### Tuning the band gap of Se (P3_221) by biaxial strain in the (11-20) plane

I now ask what biaxial strain in the (11-20) plane brings the band gap of Se (P3_221) to 0.298 eV, allowing a tolerance of 0.010 eV. To find out, I carried out a series of PBE+D3 calculations in GPAW. The available data are limited to the settings 0, +1.2, +2.4 and +3.6 %.

I started the search at 0 %, where the value comes out as 0.589 eV.

I began at one end of the range of settings, and the result there was too high. All remaining candidates lie on the opposite side, so the second run uses +2.4 %. It gives 0.388 eV.

Drawing a straight line through the two most recent points, I expect the target at about +3.5 %. The nearest setting I can use is +3.6 %, giving 0.301 eV.

That is close enough to 0.298 eV, and the search is complete.

Every run mentioned above is listed in the next table, in the sequence in which I carried them out.

| strain (%) | band gap (eV) |
|---|---|
| 0 | 0.589 |
| 2.4 | 0.388 |
| 3.6 | 0.301 |